# Searching among crystals of space group P2_1/m for a given formation energy

Which of 13 crystals of space group P2_1/m has a formation energy of −2.7983 eV/atom, within 0.1000 eV/atom? We calculate the formation energy for one candidate at a time, using PBE in CP2K.

The volume per atom of each candidate has been calculated before. These results are collected below.

```
candidate	volume per atom (Å³)
HfTiGe2	17.5
NbWSi4	14.2
TaVO5	13.1
VCo2NiSi2	11.6
HfGeO4	11.7
VCo2PtSi2	12.3
Mo2SbS2	19.7
ZrSiO4	11.2
GeSn2P4	28.5
ZrNbO4	11.3
ZrGeO4	12.1
Si3Ge	21.2
PdPt3Si4	15.3
```

We can make use of earlier results for crystals of space group P2_1/m. In those, the volume per atom and the formation energy mostly rise together, so a larger volume per atom points to a higher formation energy.

1. The search opens with VCo2PtSi2, whose formation energy turns out to be −0.5113 eV/atom.
2. Too high. To bring the value down, we move to a smaller volume per atom. The next candidate is ZrSiO4 with 11.2 Å³, and it gives −2.8975 eV/atom.

ZrSiO4 meets the target with −2.8975 eV/atom. The search ends after two runs.